Which of the crystals that contain tin comes closest to a target band gap

Which of these 8 crystals that contain tin has a band gap of 0.679 eV, give or take 0.100 eV? One candidate at a time, LAK calculations in VASP 6.6.1 answer that.

Here is the volume per atom for each candidate, taken from earlier calculations:

| candidate | volume per atom (Å³) |
|---|---|
| GeSn (NiAs type) | 26.1 |
| Sn2O3 (P2_1/c) | 14.4 |
| HfSi2SnO8 (Immm) | 10.1 |
| HfSnO4 (Pnc2) | 12.2 |
| SnO2 (P4_2/mnm) | 12.2 |
| KSn4P3O12 (R3c) | 17.3 |
| HfSnO4 (R-3m) | 11.0 |
| Si2Ge3Sn (Cc) | 24.6 |

Among crystals that contain tin, a larger volume per atom mostly goes with a smaller band gap, at least in earlier results. That is a useful guide here. First up is HfSnO4 (R-3m), which gives 3.096 eV. To bring the value down, Si2Ge3Sn is next, as its volume per atom is larger (24.6 Å³). The result is 0.926 eV. Drawing a straight line through the last two points, the target sits near a volume per atom of 26.1 Å³. The closest remaining candidate is GeSn at 26.1 Å³, which gives 0.000 eV. So the search ends without a match. Going by the results so far and the rule that guided the search, the crystal we want should have a volume per atom between 24.6 Å³ and 26.1 Å³, but none of the untried candidates lies in that window. The closest I got was Si2Ge3Sn, at 0.926 eV.